### Tuning the mean nearest-neighbour distance of SiC (Pnnm) by pressure

At which pressure does the mean nearest-neighbour distance of SiC (Pnnm) come to 1.683 Å, within 0.001 Å? Calculations with Tersoff in LAMMPS 22 Jul 2025 are used to answer this. No runs can be made at settings other than 0, 4, 8, 12 and 16 GPa.

The search begins at 0 GPa, which gives 1.708 Å. The last result is too high. Given that pressure usually brings the atoms closer together, the search moves to 4 GPa. This setting yields 1.700 Å. Fitting a straight line to the last two results puts the target near 12.5 GPa. The run is made at 12 GPa, the nearest available setting, giving 1.689 Å. The last two runs define a straight line that meets the target at about 16.4 GPa. Running at the nearest available setting, 16 GPa, gives 1.683 Å. With this result the target of 1.683 Å is met within the tolerance, after four runs in total.